We look for a crystal with an effective hole mass of 0.779 mₑ, give or take 0.040 mₑ, among 12 crystals of space group R3m. The effective hole mass is computed for one candidate after another, with PBEsol in VASP 6.6.1. For each candidate, the band gap from earlier calculations is as follows.

\begin{tabular}{lr}
\hline
candidate & band gap (eV) \\
\hline
LiAsSe2 & 0.48 \\
VInC2 & 0.61 \\
Al7Sb2As5 & 0.42 \\
Y2Sc2GaN5 & 0.30 \\
TiGe2SnO6 & 1.49 \\
GePbTeSe & 0.40 \\
Al4Sb3As & 0.39 \\
Sc2CS & 0.71 \\
Pb4Te2SeS & 0.69 \\
Al5BiSb4 & 0.87 \\
LaTa3Pb3O12 & 2.92 \\
AlIn4AsP4 & 0.50 \\
\hline
\end{tabular}

Past results for crystals of space group R3m point the way: a larger band gap has mostly come with a larger effective hole mass, and the choice follows from that.

The search begins with Al4Sb3As. Its effective hole mass is 0.180 mₑ. That is too low, so a crystal with a larger band gap is next: TiGe2SnO6, whose band gap is 1.49 eV. It gives 2.054 mₑ. The linear estimate from the last two results is a band gap of about 0.74 eV. We take Sc2CS, at 0.71 eV the nearest one left, and get 1.056 mₑ. Being too high, this points towards a smaller band gap. The candidate GePbTeSe, with a band gap of 0.40 eV, gives 0.113 mₑ. Following a straight line through the two latest results, we aim for a band gap of about 0.62 eV. That points to VInC2 (0.61 eV), which gives 0.800 mₑ. That fits the target of 0.779 mₑ, so this crystal is the answer.